The question was which of 11 crystals of space group R-3m that contain antimony had a lattice parameter a of 4.312 Å, within 0.030 Å. The lattice parameter a was calculated for one candidate at a time with LDA in Quantum ESPRESSO. The mean atomic mass of each candidate was already known and is listed in the following table.

```
candidate	mean atomic mass (u)
AlSbN2	44.19
Sb2Te2Se	115.54
Sb2S3	67.94
Al2SbP	51.67
Sb2Te3	125.26
TlSbTe2	145.34
AgSbTe2	121.21
LiSbTe2	95.97
Sb2Se3	96.09
Sb2TeSe2	105.81
Ba2SbCl	107.97
```

Among crystals of space group R-3m that contain antimony, earlier results had shown that a higher mean atomic mass was mostly accompanied by a larger lattice parameter a. I used this to choose the next candidate. The first candidate was Sb2TeSe2, whose lattice parameter a came out as 4.086 Å. Since the result was too low, the next candidate was chosen with a higher mean atomic mass. This was AgSbTe2 (121.21 u), which gave 4.242 Å. A straight line through the last two results placed the target at a mean atomic mass of about 128.12 u. Of the remaining candidates, Sb2Te3 came nearest, with 125.26 u, and gave 4.254 Å. To bring the value up, the search moved to a higher mean atomic mass: TlSbTe2, with 145.34 u, gave 4.385 Å. No candidate was found to meet the requirement. From the computed values and the search rule, the mean atomic mass of the wanted crystal was expected to lie between 125.26 u and 145.34 u. None of the candidates not yet calculated fell there. The best result remained 4.254 Å, obtained for Sb2Te3, after four runs in total.